The question is what biaxial strain in the (110) plane brings the volume per atom of CaF2 (fluorite) to 13.39 Å³, give or take 0.05 Å³. It is settled by HSE06 calculations in the unnamed code. The available settings are -3, -1.5, 0, +1.5 and +3 %, and no others.

Starting at 0 %, the value comes out at 13.62 Å³.

So far the result is too high. It is known that stretching a crystal usually gives it more volume. The search therefore moves to −1.5 %, which gives 13.39 Å³. The result is within the tolerance. The search is complete after two runs.